Target: a mean nearest-neighbour distance of 2.417 Å for Al2Ga3As4P (R3m), to within 0.001 Å, by varying the strain along [0001] under uniaxial stress. Calculations were done with MACE-MPA-0+D3(BJ) in MACE. The settings open to us are limited to -2, -1, 0, +1 and +2 %.

We started at 0 %, which gives 2.427 Å. The value so far is too high. Since stretching a crystal usually moves its atoms apart, the next run uses -2 %, which gives 2.415 Å. Between -2 % and 0 % the target must be crossed, so -1 % comes next. It gives 2.421 Å. The search ends without a match. The results for -2 % and -1 %, which are neighbours, bracket 2.417 Å, yet both fall outside the tolerance. -2 % comes closest with 2.415 Å. Linear interpolation puts the target at about -1.7 %.